## Screening crystals of space group I-4 for a wanted density

Goal: find, among 12 crystals of space group I-4, a crystal whose density is 3.235 g/cm³ give or take 0.200 g/cm³. Method: PET-OMat-S, code: UPET, one crystal per run.

For every candidate we already know the mean atomic mass. It is listed below.

```
candidate	mean atomic mass (u)
MgCdGe2P4	50.73
AlGa4P5	46.07
Al4SbAsP2	45.82
Zr2HfSiO8	43.08
Li2CdSiS4	35.33
Ga2CdSe4	81.11
LiGa2CuS4	42.27
Li2BeSnS4	33.73
AlGaAg2S4	55.09
Hf2NbVO8	52.40
LiIn2AgSe4	82.54
VZnCu2S4	46.46
```

Earlier results for crystals of space group I-4 show that those with a higher mean atomic mass mostly have a higher density. We use this to guide the choice among the candidates. The first candidate is AlGaAg2S4. Its density comes out as 4.184 g/cm³. Above target, so we go to Al4SbAsP2, whose mean atomic mass is lower at 45.82 u. Result: 3.229 g/cm³. This is close enough to the target of 3.235 g/cm³, and the search ends with this crystal after two runs.